The task is to find, among 11 crystals of space group R3m, one with a minimum direct gap of 4.48 eV within 0.10 eV. Candidates are calculated one after another using PBE in CP2K. The geometries come from an earlier relaxation with LDA. Each candidate is listed below together with its mean atomic mass, which is known in advance.

```
candidate    mean atomic mass (u)
Lu3GaInN5                   77.95
ScZnAlO4                    28.76
HgPbTeS                    141.86
Zn3Cd2Se2S3                 67.51
Mg2SeS                      39.91
Al2Ga2In3P7                 53.91
In2AsP                      83.88
MgZn3CdS5                   49.32
Sc3GaInN5                   38.94
Hf2AgIrSn2                 149.08
TiSi3O8                     21.68
```

Earlier results for crystals of space group R3m show that those with a higher mean atomic mass mostly have a smaller minimum direct gap, and we use this to guide the choice.

The search begins with Sc3GaInN5, for which the result is 1.73 eV. This is too low, so the next candidate should have a lower mean atomic mass: TiSi3O8, with 21.68 u. It gives 4.43 eV. That matches the target of 4.48 eV within the tolerance, and the search is complete after two runs.